# A search among crystals of space group R-3m for a target Fermi velocity

The question considered here is which of 10 crystals of space group R-3m reaches a Fermi velocity of 8.002 ×10⁵ m/s to within 0.200 ×10⁵ m/s. Calculations in CP2K with LDA address it, candidate by candidate. Structural relaxation had been carried out beforehand with PBE, and the resulting structures were used without further change.

Values of the mean atomic mass, available beforehand for every candidate, are collected in the table below.

```
candidate  mean atomic mass (u)
Ti2PN                     35.18
TiAlC2                    24.72
Zr2CN                     52.12
AlInBi2                  139.94
CrMoC2                    42.99
MgFeO2                    28.04
GaInP2                    61.62
AlNi                      42.84
Ni2H                      39.46
FeCo                      57.39
```

In selecting candidates, use is made of the observation, based on earlier results for crystals of space group R-3m, that a higher mean atomic mass is mostly associated with a higher Fermi velocity.

The search begins with TiAlC2, for which the calculation gives 4.641 ×10⁵ m/s.

To raise the result, a candidate with a higher mean atomic mass is selected, namely GaInP2 (61.62 u). It yields 7.049 ×10⁵ m/s.

The result is below the target, which points to a crystal with a higher mean atomic mass. For AlInBi2, with a mean atomic mass of 139.94 u, the value obtained is 8.055 ×10⁵ m/s.

As this value is within the tolerance of the target, the search is concluded, and this crystal is the one sought.